At which biaxial strain in its plane does the band gap of GeSnSb4Te8 (single layer) reach 0.362 eV, within 0.010 eV? Calculations with PBEsol in GPAW 26.7.0 answer this. The accessible settings are limited to 0, +1, +2 and +4 %.

The first run, at 0 %, gives 0.450 eV. With the first run at an extreme setting giving too high a value, the search can continue on one side only. It continues with +1 %, which gives 0.368 eV. This meets the target within the tolerance, and no further runs are needed.